## A search of crystals of three elements for a chosen volume per atom

The question is which of 14 crystals of three elements has a volume per atom of 24.7 Å³, within 0.8 Å³. The volume per atom is calculated with PET-OMat-S in UPET, one candidate at a time. For each candidate, the table gives the mean atomic mass, which is known in advance.

```json
[
  {"candidate": "SrSnO3", "structure": "Pnma", "mean atomic mass (u)": 50.9},
  {"candidate": "MgZr11Si8", "structure": "P4/m", "mean atomic mass (u)": 62.6},
  {"candidate": "CdPbP2", "structure": "I-42d", "mean atomic mass (u)": 95.4},
  {"candidate": "ZrNiSi4", "structure": "R-3m", "mean atomic mass (u)": 43.7},
  {"candidate": "V3MoSe8", "structure": "C2/m", "mean atomic mass (u)": 73.4},
  {"candidate": "K2PbBi3", "structure": "R-3m", "mean atomic mass (u)": 152.1},
  {"candidate": "Ni2AgTe4", "structure": "spinel", "mean atomic mass (u)": 105.1},
  {"candidate": "Al10CuW", "structure": "R-3", "mean atomic mass (u)": 43.1},
  {"candidate": "InAgSe2", "structure": "P-4m2", "mean atomic mass (u)": 95.2},
  {"candidate": "Cd5PbS6", "structure": "C2/m", "mean atomic mass (u)": 80.1},
  {"candidate": "CsSnCl3", "structure": "cubic perovskite", "mean atomic mass (u)": 71.6},
  {"candidate": "Cu3Pd3Sn2", "structure": "R-3m", "mean atomic mass (u)": 93.4},
  {"candidate": "ZnSO4", "structure": "F-43m", "mean atomic mass (u)": 26.9},
  {"candidate": "Ta2Si3Ge", "structure": "Amm2", "mean atomic mass (u)": 86.5}
]
```

For crystals of three elements, earlier calculations indicate that where the mean atomic mass is higher, the volume per atom is mostly larger as well. This trend steers the search.

First to be calculated is MgZr11Si8, which comes out at 18.7 Å³.

That is too low, so a crystal with a higher mean atomic mass is chosen next: Ta2Si3Ge, whose mean atomic mass is 86.5 u. It gives 15.2 Å³.

The rule of thumb fails for Ta2Si3Ge, whose result lies further from the target than before. Evidently the mean atomic mass is not the only factor, and the search proceeds. To bring the result up, a crystal with a higher mean atomic mass is needed, and Ni2AgTe4, with a mean atomic mass of 105.1 u, gives 24.6 Å³.

The result lies within the allowed deviation from the target, and this crystal ends the search.